# Crystals of space group I-4m2 that contain nitrogen screened by mean nearest-neighbour distance

The aim is to find, among 14 crystals of space group I-4m2 that contain nitrogen, one with a mean nearest-neighbour distance of 1.93 Å, within 0.02 Å. Candidates are calculated one after another with PET-OMat-S in UPET 0.3.1. For each candidate, the mean atomic mass is already available:

\begin{tabular}{lr}
\hline
candidate & mean atomic mass (u) \\
\hline
In3As2N & 85 \\
CrWCN & 65 \\
Ga2InN3 & 49 \\
Ga3Sb2N & 78 \\
Ga3P2N & 48 \\
Al2InB5N8 & 21 \\
Mg2NbBiN4 & 51 \\
Al2GaN3 & 28 \\
Ti2V2CN & 37 \\
LaTaZn2N4 & 63 \\
Al2GaAsN2 & 38 \\
Ta4CN2 & 109 \\
Mg2TaBiN4 & 62 \\
TiNbCN & 42 \\
\hline
\end{tabular}

Among crystals of space group I-4m2 that contain nitrogen, a higher mean atomic mass mostly goes with a larger mean nearest-neighbour distance, according to earlier results. The search uses this as a guide.

1. For a start, Al2GaAsN2 is taken. Its mean nearest-neighbour distance is 2.04 Å.
2. The value lies above the target, so the next candidate needs a lower mean atomic mass. Al2GaN3, with 28 u, gives 1.92 Å.

This crystal is the one that was looked for, and the search ends after two runs.